**A screen of crystals of two elements for a chosen refractive index**

Calculations with PBEsol in Quantum ESPRESSO 7.5, performed for one candidate at a time, were used to find which of 8 crystals of two elements has a refractive index of 2.08, within 0.03. For the geometries, we relied on an earlier relaxation with PBE. For each candidate, the table below lists the minimum direct gap from earlier calculations.

```
candidate	structure	minimum direct gap (eV)
AlN	wurtzite	3.960
HfO2	P4_2/nmc	4.754
SiO2	Fd-3m	5.456
CaF2	fluorite	7.189
TiO2	Fd-3m	3.229
NaCl	rock salt	4.849
SnO2	Fd-3m	1.330
SiO2	P3_121	5.900
```

Guided by earlier results for crystals of two elements, candidates were chosen on the basis that a larger minimum direct gap mostly goes with a lower refractive index among them.

We began with HfO2, whose refractive index comes out as 2.23. With the value above the target, we turned to SiO2 (P3_121), whose minimum direct gap is larger at 5.900 eV, giving 1.56. Assuming a linear relation between the last two points, the target corresponds to a minimum direct gap of roughly 5.011 eV. Among the candidates left, NaCl is closest at 4.849 eV, and it yields 1.59. With the results in hand and the search rule applied, the wanted crystal is expected to have a minimum direct gap between 4.754 eV and 4.849 eV. Among the candidates not yet tried, none lies in that range, and the search therefore ends here. The closest value was found for HfO2, namely 2.23.